We have 12 films that contain zirconium and want one with an ionisation energy of 6.00 eV, give or take 0.20 eV. The ionisation energy is calculated with r2SCAN, using VASP, for one crystal at a time.

The table below lists the band gap of each candidate, taken from earlier calculations.

| candidate | crystal structure | film | band gap (eV) |
|---|---|---|---|
| ZrCoSb(110) | half-Heusler | 4.3 Å | 0.3 |
| ZrHf3O8(100) | Cmmm | 10.3 Å | 3.1 |
| ZrSe2(100) | Pca2_1 | 6.7 Å | 1.1 |
| ZrTiO4(100) | Pmma | 9.7 Å | 2.6 |
| ZrSiGe2O8(100) | Cmmm | 9.3 Å | 1.5 |
| CaZrNi2Sb2(11-20) | R3m | 8.7 Å | 0.3 |
| ZrHfO4(010) | Pc | 10.5 Å | 4.5 |
| Zr2HfTiO8(010) | Cmmm | 6.8 Å | 3.9 |
| ZrSiO4(110) | I4_1/amd | 9.4 Å | 4.7 |
| ZrSiC2(11-20) | R3m | 9.9 Å | 1.0 |
| ZrBN2Cl(100) | I-4m2 | 7.8 Å | 2.7 |
| ZrSO(100) | P4/nmm | 3.6 Å | 2.4 |

For films that contain zirconium, earlier results give a useful rule: the band gap and the ionisation energy mostly rise together, so a larger band gap points to a higher ionisation energy. We let this guide the search.

For ZrSiGe2O8(100), our first candidate, the calculation gives 7.15 eV. The result is above the target, so the next candidate should have a smaller band gap. We take ZrCoSb(110), whose band gap is 0.3 eV, and get 3.89 eV. The linear estimate gives a band gap of about 1.1 eV. The nearest candidate left is ZrSe2(100), whose band gap is 1.1 eV, and its result is 4.47 eV. After three runs, the search ends without a match. The results so far, together with the rule that guided the search, place the wanted crystal at a band gap between 1.1 eV and 1.5 eV, but none of the untried candidates falls in that range. The closest result was that of ZrSiGe2O8(100), at 7.15 eV.